Among 9 crystals that contain indium, we seek one with a minimum direct gap of 1.62 eV, allowing a deviation of 0.10 eV. Each candidate is calculated separately with evGW0@r2SCAN, using VASP. The calculations start from crystal structures that had previously been relaxed with r2SCAN.

Each candidate's mean atomic mass was already known, and these values are collected below.

```
candidate       structure  mean atomic mass (u)
Sc2GaInN4            C2/m                    41
In2TeSe              Fmmm                   109
Sc2In2P3F3             C2                    47
LiInO2           I4_1/amd                    38
MgGaInO4              R3m                    39
Sc2In2N3F3             C2                    42
TiInAu       half-Heusler                   120
GaInAg2S4           I-42m                    66
Sc2In2As3F3            C2                    60
```

Among crystals that contain indium, earlier results indicate that a higher mean atomic mass mostly goes with a smaller minimum direct gap, so the search was steered by the mean atomic mass of each candidate. The search starts with Sc2GaInN4, whose minimum direct gap comes out at 3.14 eV. That result is too high, so the next candidate is a crystal with a higher mean atomic mass: GaInAg2S4, whose mean atomic mass is 66 u. It gives 1.57 eV. This crystal is therefore the one the search was looking for, found after two runs.